Finding the pressure at which HfTiN2 (Pmmn) reaches a target volume per atom

At which pressure does the volume per atom of HfTiN2 (Pmmn) reach 10.57 Å³, within 0.01 Å³? We answer this with PBE calculations in VASP. The available settings are 0, 1.5, 3 and 4.5 GPa. Runs at any other setting are not possible.

We start at 0 GPa. The result is 10.69 Å³. So far the result is too high. Because pressure lowers the volume per atom, the next setting is 1.5 GPa. It gives 10.63 Å³. By a straight line through the last two runs, the target lies near 3.0 GPa. The nearest setting is 3 GPa. It yields 10.57 Å³. This meets the target. The search is over after three runs.